Biaxial strain in the (001) plane needed for a chosen minimum optical phonon frequency in Na3BiO4 (Cmmm)

The aim here is to find the biaxial strain in the (001) plane at which Na3BiO4 (Cmmm) has a minimum optical phonon frequency of 81.53 cm⁻¹, give or take 2.00 cm⁻¹. Each run uses PBEsol in VASP. The available settings are limited to -2.4, -1.6, -0.8 and 0 %.

The search opens with a run at 0 %. The result is 34.23 cm⁻¹. Run one used an extreme setting, and its value was too low. That leaves settings on one side only, and −0.8 % comes next, giving 48.15 cm⁻¹.

Using a straight line through the two latest runs, the estimate is about −2.72 %. The nearest setting available is −2.4 %. Result: 82.91 cm⁻¹. That falls within tolerance, which finishes the search in three runs.